## A survey of crystals that contain iodine for a target maximum zone-centre phonon frequency without LO shift

Among 9 crystals that contain iodine, we seek one whose maximum zone-centre phonon frequency without LO shift is 121 cm⁻¹ within 10 cm⁻¹, calculating candidates one by one with MACE-MPA-0 in MACE 0.3.16. Earlier calculations give the volume per atom of each candidate, as listed in the table below.

```
candidate	volume per atom (Å³)
CsI (CsCl type)	51.16
Cs2GaAuI6 (P4/mmm)	41.56
Co2CuP2I2 (F-43m)	21.05
Cs2AlAuI6 (P4/mmm)	41.58
Cs2InAuI6 (P4/mmm)	43.87
KTlPb2I6 (P4/mmm)	50.94
CaMgAsI (Pmm2)	36.57
Y3C2I (P-3m1)	21.45
In3IO4 (P4/mmm)	16.80
```

Among crystals that contain iodine, a larger volume per atom has generally gone together with a lower maximum zone-centre phonon frequency without LO shift in earlier results. The search makes use of this.

Starting with In3IO4, one obtains a maximum zone-centre phonon frequency without LO shift of 570 cm⁻¹. The next candidate, KTlPb2I6, has a larger volume per atom, namely 50.94 Å³, since the last result was too high. Its value is 127 cm⁻¹. This is the crystal that was looked for, and no further candidates need be examined.